### Search over shear strain between [11-20] and [1-100] for a given minimum direct gap in GaAs (wurtzite)

At which shear strain between [11-20] and [1-100] does the minimum direct gap of GaAs (wurtzite) reach 0.84 eV, within 0.01 eV? This is answered with rSCAN calculations in GPAW 26.7.0. The accessible settings are limited to 0, +2.25, +4.5 and +6.75 %, and no intermediate values can be run.

At 0 %, the first run gives 0.92 eV. With the first run at the end of the available range and its result too high, all remaining candidates lie on one side. +4.5 % is tried next and gives 0.74 eV. Next, a linear estimate through the last two runs gives about +2.0 %, so the run is made at +2.25 %, the nearest available. It gives 0.84 eV. This meets the target of 0.84 eV within the tolerance, and no further runs are needed after three runs.